Band gap of LiBr (rock salt) tuned by pressure

Goal: a band gap of 5.545 eV (within 0.004 eV) for LiBr (rock salt), to be reached by adjusting the pressure. All runs used PBEsol in ABINIT 10.8.3. The runs were limited to 0, 5, 10, 15 and 20 GPa. No other settings were possible.

Run 1 was made at 0 GPa and gave 4.982 eV. The result of the first run, made at an end of the range of settings, was too low. That left only the settings on one side. 10 GPa was tried next and gave 5.543 eV. This result was close enough to the target of 5.545 eV, within the tolerance, and the search was finished.